At which share of Cu replaced by Pd does the volume per atom of CuRh (WC type) reach 13.855 Å³, within 0.070 Å³? Calculations with PBE in GPAW answer this. Calculations can be run at 0, 33.3, 66.7 and 100 % and at no other settings.

At 66.7 %, the first calculation gives 14.366 Å³.

To find the direction from a result that is too high, a second run is made at 33.3 %, giving 13.900 Å³. This is within the tolerance, so the search ends.